## Which pressure gives TaRuPb2O6 (P4/mmm) the right lattice parameter c

We want to find the pressure at which TaRuPb2O6 (P4/mmm) has a lattice parameter c of 7.8316 Å, give or take 0.0090 Å. To get there, we run PBEsol in Quantum ESPRESSO. We can only run it at 0, 5, 10 and 15 GPa, so those are the settings to pick from.

First try: 0 GPa, which gives 7.9542 Å.
We know that pressure usually shortens the lattice parameters. With the current value too high, the sensible next step is 10 GPa, and that gives 7.8301 Å.
That's within the tolerance of the target, so we can stop here.
Between the runs, exactly 7.8316 Å would fall at approximately 9.88 GPa, by interpolation.